Runs with PBEsol in VASP 6.6.1 are used to find the biaxial strain in the (010) plane at which Se (Pmma) reaches a density of 6.019 g/cm³. A deviation of up to 0.010 g/cm³ is accepted. Calculations are available only at -0.75, 0, +0.75 and +1.5 %.

The starting point is 0 %. There the value is 5.946 g/cm³. A result that is too low calls for a change of setting. The change is chosen because stretching a crystal usually lowers its density. -0.75 % is taken next. It yields 6.022 g/cm³. The tolerance is met. The search took two runs in total. By interpolation, the setting for exactly 6.019 g/cm³ is about -0.720 %.